At which biaxial strain in the (001) plane does the minimum direct gap of BaSrZrSnO6 (F-43m) come to 6.3 eV, within 0.1 eV? Calculations with HSE06@PBE in GPAW are used to answer this. Before the present calculations, each structure was relaxed with PBEsol. The available settings are limited to -1.2, 0, +1.2 and +2.4 %.

At +1.2 %, the first calculation gives 5.9 eV. Too low so far. To find out which way to go, a second run is made at +2.4 %, with the result 5.7 eV.

The last two runs define a straight line that meets the target at about -1.2 %. Running at the nearest available setting, -1.2 %, gives 6.3 eV. With 6.3 eV at -1.2 %, the target is reached. In total, three runs were needed.